**The formation energy we want: a search through crystals of space group P4/mmm that contain fluorine**

You want to know which of 8 crystals of space group P4/mmm that contain fluorine comes to a formation energy of −1.383 eV/atom, give or take 0.020 eV/atom. I work through them one at a time with PBE+D3(BJ) in GPAW. The mean atomic mass is known for all candidates, as listed below.

```
candidate,mean atomic mass (u)
Na4SrS2F2,31.3
HgPbF6,65.2
ZnPbF6,48.3
MgPbF6,43.2
Na4SrTe2F2,52.5
MnPbF6,47.0
Na4SrSe2F2,41.7
Rb5PF2,62.0
```

For crystals of space group P4/mmm that contain fluorine, earlier results show the mean atomic mass and the formation energy mostly rising together. I use this to pick the next candidate.

The first candidate is Na4SrSe2F2, with a formation energy of −1.763 eV/atom.

The value is too low. Next is Na4SrTe2F2, with a higher mean atomic mass of 52.5 u, and it gives −1.603 eV/atom.

Too low, so I move to a higher mean atomic mass. Rb5PF2 has 62.0 u and comes out at −1.377 eV/atom.

This lies within the tolerance, so the search ends with this crystal after three runs.